## Which of the crystals of space group P4/nmm that contain oxygen reaches the wanted shear modulus

The question here is which of 11 crystals of space group P4/nmm that contain oxygen has a shear modulus of 28.7 GPa, within 2.0 GPa. The shear modulus was calculated with SevenNet-l3i5 in SevenNet, for one candidate at a time.

The table below gives the mean nearest-neighbour distance for each candidate, as obtained in earlier calculations.

| candidate | mean nearest-neighbour distance (Å) |
|---|---|
| LaZnSbO | 2.581 |
| ReMoO6 | 1.845 |
| BaSrHfTiO6 | 2.177 |
| ThTeO | 2.723 |
| Mg3SiO5 | 1.813 |
| MgCdO2 | 2.138 |
| ThSO | 2.600 |
| AgBiTeO | 2.659 |
| CaGaO | 2.374 |
| MgZn2SiO5 | 1.820 |
| ThSeO | 2.653 |

For crystals of space group P4/nmm that contain oxygen, earlier results indicate that the shear modulus is mostly lower where the mean nearest-neighbour distance is larger. The choice of candidates follows this trend.

1. The first candidate is Mg3SiO5, whose shear modulus comes out as 72.8 GPa.
2. This is above the target, so we turned to CaGaO, whose mean nearest-neighbour distance of 2.374 Å is larger. Its result is 29.2 GPa.

The search is complete: this is the crystal being looked for.